# Biaxial strain in the (001) plane needed for a chosen minimum direct gap in RbBr (CsCl type)

Question: at which biaxial strain in the (001) plane does the minimum direct gap of RbBr (CsCl type) reach 4.020 eV, within 0.010 eV? We answer this with LDA calculations in ABINIT. Only the settings -2, -1, 0, +1 and +2 % are available for runs.

Starting point: 0 %. This gives 4.267 eV.

This is too high. One run does not show which way to go, so we try +1 % next. It gives 4.147 eV.

Drawing a straight line through the last two results gives about +2.1 %. The next run is at +2 %, the nearest option. The result is 4.024 eV.

That is within the tolerance of the target. The search ends here.